The target is a mean nearest-neighbour distance of 2.668 Å, with a tolerance of 0.010 Å. The candidates are 11 crystals with the zinc-blende structure. The mean nearest-neighbour distance comes from RPBE+D3 calculations in VASP, one crystal at a time.

The mean atomic mass is available for all candidates before the search. The list follows.

| candidate | mean atomic mass (u) |
|---|---|
| LiBr | 43.42 |
| AlP | 28.98 |
| InAs | 94.87 |
| AlAs | 50.95 |
| GaAs | 72.32 |
| HgS | 116.33 |
| HgSe | 139.78 |
| CuBr | 71.72 |
| AuBr | 138.44 |
| GaBi | 139.35 |
| GaN | 41.87 |

The choice is guided by earlier results for crystals with the zinc-blende structure. In these, a higher mean atomic mass mostly comes with a larger mean nearest-neighbour distance. The first candidate is GaAs. Its mean nearest-neighbour distance comes out at 2.477 Å. This is too low. A crystal with a higher mean atomic mass is next: InAs, with 94.87 u. It gives 2.671 Å. The crystal meets the target. No further candidates are needed.